To find a crystal with a band gap of 3.6 eV, within 0.2 eV, among 13 crystals that contain gallium, the candidates are calculated successively with B3LYP in VASP. The geometries were not optimised in this step, having previously been relaxed with r2SCAN. Known values of the mean atomic mass for all candidates are collected in the table below.

```
candidate   structure  mean atomic mass (u)
GaP          wurtzite                 50.35
GaN          wurtzite                 41.87
Ga3As2P          Imm2                 65.00
YScGa4N6           Cm                 41.40
GaSnBO4          Pnma                 37.61
LuAl2GaO6          R3                 39.47
GaPbBO4          Pnma                 50.25
AgGaS2          I-42d                 60.43
AlGaIn2N4        Ama2                 47.80
Ga6SbAsP4        C222                 61.58
SrGaSn       P6_3/mmc                 92.02
LiGa2CuSe4        I-4                 65.73
Ga5SbAsP3         R3m                 63.82
```

In earlier results for crystals that contain gallium, the mean atomic mass and the band gap mostly move in opposite directions, those with a higher mean atomic mass having a smaller band gap. This serves as a guide to the choice.

The first calculation, for Ga5SbAsP3, gives a band gap of 0.8 eV. This result is too low, so a crystal with a lower mean atomic mass is taken next: LuAl2GaO6, with a mean atomic mass of 39.47 u. It gives 6.2 eV. The last two results, joined by a straight line, point to a mean atomic mass of about 51.19 u. This is best matched among the remaining candidates by GaP (50.35 u), for which the value is 2.6 eV. Drawing a straight line through the two most recent results, the target corresponds to a mean atomic mass of approximately 47.33 u. The closest remaining candidate is AlGaIn2N4, at 47.80 u, which gives 2.4 eV. Against the expected tendency, AlGaIn2N4 lies further from the target than before. The mean atomic mass evidently does not determine the outcome on its own, and the search proceeds. To raise the result, the search moves to a lower mean atomic mass, selecting YScGa4N6 (41.40 u). The value obtained is 4.3 eV. A straight line through the preceding two results meets the target at a mean atomic mass of approximately 43.76 u. The candidate closest to this is GaN, with 41.87 u, and it yields 3.6 eV. This crystal thus satisfies the criterion, and the search ends here.